**Setting the in-plane stress of In4Te3S3 (C2/m) by adjusting the biaxial strain in the (100) plane**

Problem: at which biaxial strain in the (100) plane does the in-plane stress of In4Te3S3 (C2/m) reach 0.706 GPa, within 0.100 GPa? I answer this with rVV10 calculations in the unnamed plane-wave code. The settings available to me are -2, -1, +1 and +2 %, and nothing in between.

At −2 % I obtain −1.563 GPa. So far the value is too low. From physics, more stretching needs more tensile stress. I therefore continue with +1 %, and the result is 0.644 GPa. The run at +1 % gives 0.644 GPa, which lies within the tolerance. So the answer is +1 %, found in two runs.